Share of C replaced by Sn required for a target lattice parameter a in C (diamond)

Which share of C replaced by Sn brings the lattice parameter a of C (diamond) to 3.957 Å, within 0.200 Å? r2SCAN calculations in the unnamed code are made at several settings to find out. The available settings are limited to 0, 12.5, 50, 87.5 and 100 %.

The first run, at 0 %, gives 3.560 Å. With the extreme setting, the first result was too low. The search therefore continued on the one remaining side with 50 %, which gave 5.049 Å. A linear estimate from the last two results puts the target near 13 %. The closest setting is 12.5 %, which gives 4.014 Å. This is within the tolerance. The search ends after three runs.

All runs are listed below in the order in which they were carried out.

| share replaced (%) | a (Å) |
|---|---|
| 0 | 3.560 |
| 50 | 5.049 |
| 12.5 | 4.014 |